## AuSn (NiAs type): mean nearest-neighbour distance controlled by biaxial strain in the (10-10) plane

Which biaxial strain in the (10-10) plane gives AuSn (NiAs type) a mean nearest-neighbour distance of 2.8400 Å, to within 0.0020 Å? PBEsol runs in VASP 6.6.1 settle this. Runs are possible only at the following settings: 0, +1, +2 and +3 %.

Starting at 0 %, the result is 2.8150 Å. +2 % is chosen next, because the value is too low and stretching a crystal usually moves its atoms apart. It gives 2.8408 Å. This matches the target of 2.8400 Å within the tolerance, so the search ends after two runs. By interpolation, the setting for exactly 2.8400 Å is about +1.94 %.